## Matching a required effective electron mass within a set of crystals that contain arsenic

Among 13 crystals that contain arsenic, I look for an effective electron mass of 0.088 mₑ within 0.010 mₑ. Each candidate is calculated in turn with RPBE in GPAW.

The table gives the band gap of every candidate, as obtained in earlier calculations.

```
candidate      structure  band gap (eV)
Al3As2P             P3m1          1.541
AlGa2As2P           Imm2          0.969
Li4Zn4AsP3         P-43m          1.116
Al2AsP             F-43m          1.578
Ga2AsP               R3m          0.593
Li4Zn4As3P         P-43m          0.691
LiZnAs      half-Heusler          0.477
Al5GaAs3P3          Pmm2          1.400
Li2Zn2AsP          P-4m2          0.900
Al2AsP               R3m          1.533
Al4SbAs2P             Pm          0.870
Al2AsP              Ima2          1.410
Al2InSbAs2         I-4m2          0.515
```

Earlier results for crystals that contain arsenic show that those with a larger band gap mostly have a larger effective electron mass. I use this trend to guide the choice of the next candidate.

Al2InSbAs2 is calculated first and gives 0.050 mₑ. Since the value is too low, the next candidate should have a larger band gap. I take Ga2AsP (0.593 eV), which yields 0.046 mₑ. Ga2AsP does not follow the rule of thumb, indicating that factors other than the band gap also count. Since the value is too low, the next candidate should have a larger band gap. I take Li4Zn4As3P (0.691 eV), which yields 0.060 mₑ. A straight line through the last two results puts the target at a band gap of about 0.887 eV. Of the remaining candidates, Li2Zn2AsP (0.900 eV) comes closest and gives 0.085 mₑ. The value agrees with 0.088 mₑ within the tolerance, so this crystal is the answer to the search.